# Which of the crystals that contain indium meets a minimum optical phonon frequency target

The search covers 14 crystals that contain indium. Sought: a minimum optical phonon frequency of 85.1 cm⁻¹ within 3.0 cm⁻¹, calculated with PET-OMat-S in UPET 0.3.1, one candidate per run.

Earlier calculations give the following bulk modulus for the candidates.

\begin{tabular}{lrr}
\hline
candidate & structure & bulk modulus (GPa) \\
\hline
InCu6Bi & Pmm2 & 89.74 \\
InPd6Sn & Fm-3m & 141.55 \\
GaIn3Bi3As & Pmm2 & 33.73 \\
In2Ni3Cu3Sb2 & Pmm2 & 100.53 \\
In4Sb3As & P-43m & 37.25 \\
In2Ni2Bi & P3m1 & 71.24 \\
InPd4 & P-6m2 & 127.15 \\
In3Ag5 & P-3m1 & 56.92 \\
Ga3InAs2N2 & P3m1 & 73.40 \\
Sc2AlIn3N6 & P31m & 136.44 \\
Al2In3P5 & I-4m2 & 67.66 \\
ZrInAuPd & P4mm & 88.68 \\
Al2In4P3N3 & P3m1 & 85.93 \\
NbIn2Ni9 & P4/mmm & 171.48 \\
\hline
\end{tabular}

Earlier results for crystals that contain indium show that a higher bulk modulus mostly goes with a higher minimum optical phonon frequency. This guides the choice of the next candidate.

1. For InPd4, calculated first, the result is 27.4 cm⁻¹.
2. Since the value is below the target, NbIn2Ni9 follows, with its higher bulk modulus of 171.48 GPa. It gives 85.8 cm⁻¹.

This crystal meets the target within tolerance, found after two runs. End of search.